**Locating the target linear thermal expansion coefficient at 300 K in a screen of crystals of space group Cmcm**

We look for a crystal among 8 crystals of space group Cmcm with a linear thermal expansion coefficient at 300 K of 16 ×10⁻⁶/K, to within 1 ×10⁻⁶/K. Each run covers one candidate, with PBEsol in VASP. The table lists the Debye temperature of each candidate as obtained in earlier calculations.

```
candidate  elastic Debye temperature (K)
InI                               140.61
Ge                                314.93
CaGe                              350.44
Si                                551.25
HfSi                              400.47
BaPd                              158.45
VGaO4                             529.50
ZrPt                              270.98
```

In earlier results for crystals of space group Cmcm, the linear thermal expansion coefficient at 300 K is mostly smaller where the Debye temperature is higher. This is used to pick candidates. Run 1, ZrPt: 7 ×10⁻⁶/K. Since the value is too low, we pick BaPd, whose Debye temperature is lower at 158.45 K. The result is 16 ×10⁻⁶/K. This crystal fits the target within tolerance, so the search stops here.